Which share of Li replaced by Na gives Li3TaSe3S (R3m) an electronic permittivity of 3.019, to within 0.040? PBEsol runs in the unnamed plane-wave code settle this. Runs are possible only at the following settings: 0, 33.3, 66.7 and 100 %.

A first run at 0 % yields 3.371. With the first run at the edge of the range already too high, the remaining candidates all lie on one side. The next is 66.7 %, with 2.730. A linear estimate from the last two runs gives about 37 %. The next run uses the nearest setting, 33.3 %, and gives 3.025. That is within the tolerance. The search stops here, after three runs.